**Target band gap of AgHgSI (Pmma) by varying the biaxial strain in the (001) plane**

Using PySCF 2.15.1 and WC, we sought the biaxial strain in the (001) plane at which the band gap of AgHgSI (Pmma) comes to 1.152 eV, with a tolerance of 0.004 eV. Structures were relaxed beforehand with r2SCAN. No setting other than 0, +0.8, +1.6 and +2.4 % can be run.

A first calculation at 0 % yields 1.097 eV. With the first run at an extreme setting and its value too low, the search can only continue to one side. +1.6 % gives 1.153 eV. The target, 1.152 eV, is met within tolerance, and the search ends. Exactly 1.152 eV would follow at roughly +1.571 %, interpolated between runs.